**Tuning the volume per atom of Cd2PbSe2S (P-3m1) by biaxial strain in the (0001) plane**

At which biaxial strain in the (0001) plane the volume per atom of Cd2PbSe2S (P-3m1) reaches 24.869 Å³, within 0.050 Å³, is determined below by a series of PET-MAD-S 1.6 calculations in UPET 0.3.1. The available runs are restricted to the settings 0, +1.2, +2.4 and +3.6 %.

At 0 %, the first run yields 23.983 Å³.

As the current value is too low and stretching a crystal usually gives it more volume, the search moves to +1.2 %. The result there is 24.284 Å³.

A linear estimate from the last two runs places the target near +3.5 %. The closest setting available, +3.6 %, yields 24.892 Å³.

With this result the target of 24.869 Å³ is met within the tolerance, and the search ends.